**Selection among crystals of space group Pc that contain oxygen of a crystal with a prescribed maximum zone-centre phonon frequency without LO shift**

Among 13 crystals of space group Pc that contain oxygen, a crystal is sought whose maximum zone-centre phonon frequency without LO shift is 973.52 cm⁻¹, to within 10.00 cm⁻¹. For this purpose the maximum zone-centre phonon frequency without LO shift is calculated candidate by candidate with MACE-MPA-0 using MACE 0.3.16.

For each candidate, the bulk modulus has already been calculated. The values are given below.

```json
[
  {"candidate": "SnSiO4", "bulk modulus (GPa)": 38.2},
  {"candidate": "HfWO4", "bulk modulus (GPa)": 186.5},
  {"candidate": "TiNbO4", "bulk modulus (GPa)": 164.5},
  {"candidate": "TaSbP4O10", "bulk modulus (GPa)": 44.4},
  {"candidate": "ZrGeO4", "bulk modulus (GPa)": 166.8},
  {"candidate": "BeAg2SiO4", "bulk modulus (GPa)": 115.2},
  {"candidate": "TaAsP4O10", "bulk modulus (GPa)": 41.1},
  {"candidate": "HfGeO4", "bulk modulus (GPa)": 183.8},
  {"candidate": "TiVO4", "bulk modulus (GPa)": 155.6},
  {"candidate": "HfVO4", "bulk modulus (GPa)": 191.4},
  {"candidate": "TaBiP4O10", "bulk modulus (GPa)": 43.4},
  {"candidate": "LuTaO4", "bulk modulus (GPa)": 148.9},
  {"candidate": "NaLiAl2O4", "bulk modulus (GPa)": 70.8}
]
```

In earlier results for crystals of space group Pc that contain oxygen, the maximum zone-centre phonon frequency without LO shift mostly falls as the bulk modulus rises, a higher bulk modulus going with a lower maximum zone-centre phonon frequency without LO shift. This trend guides the selection.

A value of 539.60 cm⁻¹ results for TiNbO4, the first candidate.

Since the value falls short of the target, a candidate with a lower bulk modulus is chosen, namely SnSiO4 (38.2 GPa). The calculation yields 1032.43 cm⁻¹.

From a straight line through the two most recent results, a bulk modulus of about 53.3 GPa is expected to meet the target. The next candidate is TaSbP4O10, whose bulk modulus of 44.4 GPa comes closest, and the result is 934.23 cm⁻¹.

To raise the result, a crystal with a lower bulk modulus is required, and TaAsP4O10, with 41.1 GPa, is selected. It gives 974.01 cm⁻¹.

The result lies within the tolerance of the target, so this is the crystal that was looked for, and the search is concluded after four runs.